## Which of the crystals that contain silicon has the required density

Given 12 crystals that contain silicon, we look for one whose density equals 4.76 g/cm³ within 0.10 g/cm³, calculating candidates one by one with PBE in VASP 6.6.1. The table lists the known mean atomic mass of every candidate.

```
candidate           mean atomic mass (u)
HfSi2N2 (P-3m1)                    52.53
HgSi4 (Im-3m)                      62.59
SiCl (rock salt)                   31.77
Si2Te4S (P-1)                      85.52
Si3Sb2 (P-3m1)                     65.55
WSi2 (C2/m)                        80.00
Si3Bi2TeSe2 (P3m1)                 98.47
Ti3PdSi (Pm-3m)                    55.62
Si3C2 (P-62m)                      21.66
CdSi4O (F-43m)                     40.12
Si3Sb (I4/mmm)                     51.50
SiTe7 (Fm-3m)                     115.16
```

In earlier results for crystals that contain silicon, crystals with a higher mean atomic mass mostly have a higher density. This rule, which applies to crystals that contain silicon, directs the search.

Start with Ti3PdSi. The result is 4.43 g/cm³.

This is too low, so a crystal with a higher mean atomic mass is tried next: HgSi4, whose mean atomic mass is 62.59 u. It gives 4.71 g/cm³.

The condition is satisfied, and the search is complete after two runs.